**Finding the pressure that gives GaInO3 (R-3) the wanted density**

Here's a search for the pressure at which GaInO3 (R-3) has a density of 7.4 g/cm³ (tolerance 0.1 g/cm³). All runs are PBEsol, done in VASP 6.6.1. Only 0, 4, 8 and 16 GPa are available as settings for the runs, so intermediate values can't be checked directly.

I started at 0 GPa and got 6.9 g/cm³. As the value is too low and pressure raises the density, the search shifts to 4 GPa. That run gave 7.0 g/cm³. The linear estimate from the last two runs is about 20.0 GPa. I used the nearest available setting, 16 GPa, and got 7.4 g/cm³. That's within the tolerance, so the search is done.